The question here is which strain along [001] under uniaxial stress brings the density of Ba2TiSnO6 (P4/mmm) to 6.39 g/cm³, with a tolerance of 0.01 g/cm³. The runs were done with PBE in VASP. The set of possible settings is limited to 0, +1, +2 and +3 %.

At +2 %, the first result is 6.36 g/cm³. Because stretching a crystal usually lowers its density, a value that is too low calls for +1 % next. This run gives 6.39 g/cm³. This meets the target of 6.39 g/cm³ within the tolerance, so no further runs are needed. In total the search took two runs.